For Cd2SeS (P-4m2), I'm looking for the strain along [100] under uniaxial stress that gives a mean nearest-neighbour distance of 2.6029 Å ± 0.0005 Å, using PBE in VASP. The runs are limited to the following settings: -2, -1, 0, +1 and +2 %.

Starting point +2 %, result 2.6102 Å. Stretching a crystal usually moves its atoms apart. Given that the value is too high, +1 % is the sensible next setting, and it gives 2.6082 Å. A straight line through the last two runs reaches the target at about -1.7 %. The nearest available setting is -2 %, which gives 2.5995 Å. The last two runs, joined by a straight line, hit the target at roughly -0.8 %. -1 % is the nearest setting I can use, and it gives 2.6027 Å. That is within the tolerance, so the search stops here.